Target: a lattice parameter a of 3.760 Å (tolerance 0.005 Å) for WO3 (ReO3 type), adjusted through the pressure. Method: PET-OMat-S, UPET 0.3.1. Within this data set, the setting takes the values 0, 5, 10 and 20 GPa only.

The initial calculation at 10 GPa yields 3.804 Å. Because pressure usually shortens the lattice parameters and the present value is too high, setting 20 GPa was taken next. It gave 3.760 Å. The deviation from the target of 3.760 Å is within the tolerance, and the search ends after two runs.